## Which of the crystals of space group P3m1 has the wanted elastic constant C33

Task: among 9 crystals of space group P3m1, identify one whose elastic constant C33 is 134 GPa to within 8 GPa. The elastic constant C33 is obtained with PET-OMat-S calculations in UPET 0.3.1, one crystal at a time. We begin with the mean nearest-neighbour distance of each candidate, known from earlier calculations.

\begin{tabular}{lr}
\hline
candidate & mean nearest-neighbour distance (Å) \\
\hline
MgCdS2 & 2.50 \\
Sc3Ga5N8 & 2.00 \\
Co7Pd2Sn3 & 2.52 \\
CdAg2Au & 2.93 \\
MgCuTe2 & 2.65 \\
Ti3Ta5C4 & 2.29 \\
Cu2AuSn & 2.63 \\
Cs3SbAsBr9 & 2.96 \\
Fe2Co7Pt & 2.47 \\
\hline
\end{tabular}

In earlier results for crystals of space group P3m1, the mean nearest-neighbour distance and elastic constant C33 mostly move in opposite directions, a larger mean nearest-neighbour distance going with a lower elastic constant C33. This shapes the choice.

1. We begin with Sc3Ga5N8, which gives 251 GPa.
2. The value is too high. Moving to a larger mean nearest-neighbour distance, Ti3Ta5C4 (2.29 Å) gives 337 GPa.
3. Contrary to the rule of thumb, Ti3Ta5C4 took the result further from the target. The mean nearest-neighbour distance alone does not decide the matter, and we go on. Since the value exceeds the target, we choose a larger mean nearest-neighbour distance: CdAg2Au (2.93 Å), which gives 138 GPa.

That matches the target within the tolerance, and the search is complete after three runs.